For NaInO (P4/mmm), I searched for the biaxial strain in the (001) plane that brings the Fermi velocity to 5.423 ×10⁵ m/s ± 0.020 ×10⁵ m/s. All runs used WC in FLEUR MaX-R8.1. Before these calculations, I relaxed all structures with PBEsol. In this setup, runs are possible only at -2.4, -1.2, 0, +1.2 and +2.4 %.

The first run, at 0 %, gave 5.525 ×10⁵ m/s.

With the value too high and only one run done, I chose −2.4 % as a probe. It gave 5.800 ×10⁵ m/s.

A straight line through the last two runs reaches the target at about +0.9 %. The nearest available setting is +1.2 %, which gave 5.418 ×10⁵ m/s.

The result lies within the tolerance of the target, so no further runs are needed.